# Adjustment of biaxial strain in the (11-20) plane to meet a strain normal to the plane specification for InSb (wurtzite)

This memo reports a search for the biaxial strain in the (11-20) plane at which InSb (wurtzite) has a strain normal to the plane of -0.35 %, to within 0.08 %. All runs use PBE+D3(BJ) in VASP. Runs are available only at -1, -0.5, +0.5 and +1 %.

Starting at -0.5 % yields 0.42 %. Current result: too high. It is known that a crystal that is stretched in a plane usually gets thinner across it. That points to +0.5 %, which gives -0.40 %. The result meets the target (-0.35 %) within tolerance. Search complete.